# Which biaxial strain in the (100) plane brings SiSe2 (Ibam) to the desired density

The question was at which biaxial strain in the (100) plane the density of SiSe2 (Ibam) comes to 3.794 g/cm³, within 0.010 g/cm³. I answered it by calculations with r2SCAN+D3(BJ) in GPAW. Runs are possible only at the following settings: -1.5, 0, +1.5 and +3 %.

At 0 %, the first calculation gave 3.715 g/cm³.

It is known that stretching a crystal usually lowers its density. As the value was too low, the next run used −1.5 %, and the result was 3.792 g/cm³.

As this is within the tolerance, no further runs were needed. The search took two runs in total.